### Fermi velocity among crystals that contain copper

The target is a Fermi velocity of 10.79 ×10⁵ m/s, within 0.40 ×10⁵ m/s. The candidates are 8 crystals that contain copper. They are calculated one after the other with PBE+D3(BJ) in CP2K 2026.2. The mean atomic mass is known for every candidate. It is given below:

| candidate | structure | mean atomic mass (u) |
|---|---|---|
| Cu3Bi | Fm-3m | 99.90 |
| CuAu2 | P-3m1 | 152.50 |
| CuCl2 | fluorite | 44.82 |
| CuCl2 | CdI2 type | 44.82 |
| Cu2AsCl | P3m1 | 59.37 |
| CuSn | NiAs type | 91.13 |
| AlCuSeO | Pmm2 | 46.37 |
| MgCuO2 | P4mm | 29.96 |

Earlier work on crystals that contain copper links mean atomic mass to Fermi velocity. A higher mean atomic mass mostly comes with a higher Fermi velocity. The choice of candidates follows this.

CuCl2 (fluorite) is calculated first and gives 1.63 ×10⁵ m/s. The result is below the target, so we pick a crystal with a higher mean atomic mass. This is Cu3Bi, with 99.90 u. It yields 7.96 ×10⁵ m/s. Below target. We move to a higher mean atomic mass and calculate CuAu2, at 152.50 u. This gives 11.27 ×10⁵ m/s. The search ends without a match. The results so far and the search rule place the wanted mean atomic mass between 99.90 u and 152.50 u. None of the untried candidates falls in that range. The closest result was 11.27 ×10⁵ m/s, for CuAu2.